Task: among 14 crystals that contain potassium, find one with a formation energy of -0.65 eV/atom to within 0.08 eV/atom. Candidates are calculated one after another with PBEsol in Quantum ESPRESSO 7.5.

For a start, here is the volume per atom of each candidate from earlier calculations.

```
candidate                 volume per atom (Å³)
KCuO (I4/mmm)                             19.1
KCrS2 (R-3m)                              19.6
KZnF3 (cubic perovskite)                  13.3
KLaC2O6 (Pmn2_1)                          13.5
Cs3KPb2O6 (Pm)                            21.2
KHgS (C2/m)                               27.3
KLiNb2O6 (R32)                            11.9
K2CdCl2F2 (I4/mmm)                        25.5
KAl2TlF8 (Cmmm)                           13.5
KHfTiBiO6 (F-43m)                         12.6
KAuTe (P6_3/mmc)                          30.7
KLaC2O6 (C2/m)                            14.0
KGaO2 (R-3m)                              12.0
KMgSb (P6_3mc)                            38.3
```

Earlier results for crystals that contain potassium show that those with a larger volume per atom mostly have a higher formation energy, which helps pick the next candidate.

Run 1 is Cs3KPb2O6, and the formation energy comes out as -1.28 eV/atom. Below target. Next is KHgS, with a larger volume per atom (27.3 Å³). Result: -0.69 eV/atom. This one fits -0.65 eV/atom within the tolerance, so the search ends here after two runs.